### Setting the minimum direct gap of Ba2TiSi2O8 (P4bm) by biaxial strain in the (001) plane

At what biaxial strain in the (001) plane does the minimum direct gap of Ba2TiSi2O8 (P4bm) reach 4.28 eV, within 0.04 eV? We answer this with r2SCAN calculations in VASP. The settings open to us are limited to 0, +1.5, +3 and +4.5 %.

Starting at 0 %, we obtain 4.48 eV. Starting from an extreme setting gave a value above the target. That leaves only the settings on one side, and +1.5 % comes next, at 4.29 eV. This is close enough to 4.28 eV, and the search ends after two runs.